Solving for strain along [0001] under uniaxial stress: the minimum direct gap of AlGa5N6 (R3)

At which strain along [0001] under uniaxial stress does the minimum direct gap of AlGa5N6 (R3) reach 2.332 eV, within 0.006 eV? PBEsol+D3(BJ) calculations in GPAW answer this. Before these calculations, r2SCAN relaxes the crystal structures. The set of possible settings consists of -1, -0.5, 0, +0.5 and +1 % and nothing in between.

We begin with −1 %. The result is 2.353 eV. The run at the extreme setting returns a value above the target. This leaves settings on one side only, and the next candidate there is −0.5 %. It yields 2.352 eV. That moves toward the target but falls short, so the next run is at 0 %, which yields 2.328 eV. We accept this result, since it falls within the tolerance around the target 2.332 eV. The search ends after three runs.

All runs from the steps above appear below, in the order of calculation.

| strain (%) | minimum direct gap (eV) |
|---|---|
| −1 | 2.353 |
| −0.5 | 2.352 |
| 0 | 2.328 |